ZrTiO4 (Cmmm): finding the right biaxial strain in the (001) plane for a target volume per atom

Take ZrTiO4 (Cmmm). Which biaxial strain in the (001) plane gives it a volume per atom of 11.56 Å³, to within 0.02 Å³? We'll find out by running PBEsol in VASP. Runs are possible at -0.5, 0, +0.5 and +1 %. That's the full list.

Start with +0.5 %. It comes out at 11.61 Å³. The last value was too high. We know stretching a crystal usually gives it more volume. That tells us the side to search. -0.5 % is next, and it gives 11.46 Å³. The straight line through the last two results reaches the target near +0.17 %. So next is 0 %, the closest we have. That gives 11.53 Å³. So the search ends without a match. The target is 11.56 Å³. It sits between 0 % and +0.5 %. There is no setting between those two. The best we have is 0 %, which gives 11.53 Å³. A linear estimate puts the target at about +0.19 %.